This section looks for the strain along [100] under uniaxial stress at which the mean nearest-neighbour distance of SiGe2Sn (Cm) comes to 2.4787 Å (to within 0.0020 Å). The calculations use GFN1-xTB in tblite 0.8.0. Runs are possible at -3, -1.5, 0, +1.5 and +3 % and at no other settings.

At 0 %, the starting point, the result is 2.4909 Å. As things stand the result is too high. We know that stretching a crystal usually moves its atoms apart, and this points towards -3 %. That setting gives 2.4743 Å. A linear estimate from the last two runs puts the target at roughly -2.2 %. We therefore run at -1.5 %, the closest available setting, and obtain 2.4823 Å. The target of 2.4787 Å lies between the results for -3 % and -1.5 %, which are neighbouring settings, yet neither result falls within the tolerance. The closer of the two is -1.5 %, with 2.4823 Å. A straight line between the two results reaches the target at about -2.2 %.